A target minimum direct gap in crystals with the cubic perovskite structure

Out of 12 crystals with the cubic perovskite structure, we want the one with a minimum direct gap of 2.502 eV, give or take 0.070 eV. Each candidate gets its own LDA run in SIESTA 5.4.2.

We already know the formation energy of each candidate from earlier calculations. Here they are.

```json
[
  {"candidate": "MgAgF3", "formation energy (eV/atom)": -2.85},
  {"candidate": "SiPbO3", "formation energy (eV/atom)": -2.25},
  {"candidate": "ZnAgF3", "formation energy (eV/atom)": -1.95},
  {"candidate": "MgSnO3", "formation energy (eV/atom)": -1.74},
  {"candidate": "KTaO3", "formation energy (eV/atom)": -3.17},
  {"candidate": "RbZnF3", "formation energy (eV/atom)": -2.92},
  {"candidate": "BaZrO3", "formation energy (eV/atom)": -3.82},
  {"candidate": "CaSnO3", "formation energy (eV/atom)": -2.39},
  {"candidate": "PbTiO3", "formation energy (eV/atom)": -2.76},
  {"candidate": "SrSiO3", "formation energy (eV/atom)": -3.31},
  {"candidate": "SrSnO3", "formation energy (eV/atom)": -2.57},
  {"candidate": "PbZrO3", "formation energy (eV/atom)": -2.84}
]
```

We look at earlier results for crystals with the cubic perovskite structure. Those with a higher formation energy mostly show a smaller minimum direct gap. So we choose with that in mind.

1. Start with SrSnO3. It comes out at 1.989 eV.
2. The value is too low, so we move to a lower formation energy. We take MgAgF3 (-2.85 eV/atom) and get 2.548 eV.

So this is the crystal we were looking for.